### TaC (rock salt): finding the share of Ta replaced by Nb that gives a target lattice parameter a

This section finds the share of Ta replaced by Nb that gives TaC (rock salt) a lattice parameter a of 4.4844 Å, within 0.0005 Å. All runs used PBE as implemented in the unnamed plane-wave code. Only 0, 25, 50, 75 and 100 % are available as settings for the runs.

Starting at 100 %, we obtain 4.4855 Å. The result of the first run was too high. That run used a setting at the end of the range, so only one side was left to search. With 75 %, the value was 4.4831 Å. No setting met the tolerance. The target of 4.4844 Å lies between the results for 75 % and 100 %, which are neighbouring settings, but neither result is close enough. The closest is 100 %, with 4.4855 Å. A straight line between the two results reaches the target at about 89 %.